The lattice parameter a of AlP (zinc blende) depends on the share of P replaced by As. We look for the share of P replaced by As at which it equals 5.5316 Å, within 0.0100 Å. All runs use LDA in Quantum ESPRESSO. Only the settings 0, 25, 50, 75 and 100 % are available for the calculations.

At 100 %, the calculation gives 5.6359 Å. The first setting lies at the end of the range. Its value is too high. So the search continues on the one side that is left, with 75 %. This gives 5.5838 Å. A straight line through the last two runs reaches the target at about 50 %. The nearest available setting is 50 %. It gives 5.5325 Å. The value matches the target within the tolerance. The search is complete after three runs.